This search looked for the pressure that brought the volume per atom of Ir (fcc) to 13.810 Å³, with a tolerance of 0.020 Å³, using PBEsol in VASP. The set of settings at which runs could be made was restricted to 0, 4, 8 and 12 GPa.

The first run, at 0 GPa, gave 14.094 Å³. Because pressure lowers the volume per atom, a result that was too high indicated which side to search next. The workflow ran 4 GPa and obtained 13.953 Å³. A linear estimate from the last two runs put the target at about 8.1 GPa, so the next run was made at the nearest available setting, 8 GPa. It gave 13.821 Å³. The tolerance was met at this point, and the search ended.